Searching among crystals of space group P3m1 that contain sulfur for a particular minimum direct gap

Among 13 crystals of space group P3m1 that contain sulfur, I looked for a minimum direct gap of 1.350 eV to within 0.060 eV, calculating one candidate at a time with PBE+D3(BJ) in Quantum ESPRESSO.

Earlier calculations already give the mean nearest-neighbour distance of each candidate, and I have collected them in the table below.

| candidate | mean nearest-neighbour distance (Å) |
|---|---|
| MgZnCdS3 | 2.40 |
| GaIn3Se2S2 | 2.55 |
| Ga4SeS3 | 2.37 |
| Ga8Se7S | 2.45 |
| Al4Se3S | 2.42 |
| AlGaSeS | 2.40 |
| Ga2SeS | 2.41 |
| Ga3InS4 | 2.39 |
| In8Se7S | 2.65 |
| Al8Se7S | 2.43 |
| SiSeS | 2.37 |
| Zn6SeS5 | 2.33 |
| Sn2SeS3 | 2.61 |

Earlier results for crystals of space group P3m1 that contain sulfur show that those with a larger mean nearest-neighbour distance mostly have a smaller minimum direct gap, and I used this to guide my choice.

The search opens with In8Se7S, whose minimum direct gap turns out to be 0.275 eV. That is too low, so next comes a crystal with a smaller mean nearest-neighbour distance: Ga8Se7S, with 2.45 Å. It gives 0.780 eV. Falling short of the target, I turned to a crystal with a smaller mean nearest-neighbour distance, Ga4SeS3 at 2.37 Å. It gives 1.376 eV. So this is the crystal the search was meant to find.